In this example we search for a value of the share of V replaced by Mo. At that value, the density of states near the Fermi level of V3Sn (Pm-3n) should be 0.604 states/eV per atom, give or take 0.008 states/eV per atom. We use HISS in the unnamed plane-wave code for every run. Only the following settings can be chosen for a run: 0, 4.17, 8.33 and 16.67 %.

Our starting point is 4.17 %. There the calculation gives 0.669 states/eV per atom.
The result is above the target. We do not yet know the direction to move. We try 0 % and get 0.715 states/eV per atom.
Draw a straight line through the last two runs. It reaches the target at about 10.1 %. The nearest available setting is 8.33 %, which gives 0.606 states/eV per atom.
The result is close enough to the target of 0.604 states/eV per atom. We can stop the search now.

Every run we made so far appears in the table below. The runs are listed from first to last.

\begin{tabular}{lr}
\hline
share replaced (\%) & DOS within 0.4 eV of the Fermi level (states/eV per atom) \\
\hline
4.17 & 0.669 \\
0 & 0.715 \\
8.33 & 0.606 \\
\hline
\end{tabular}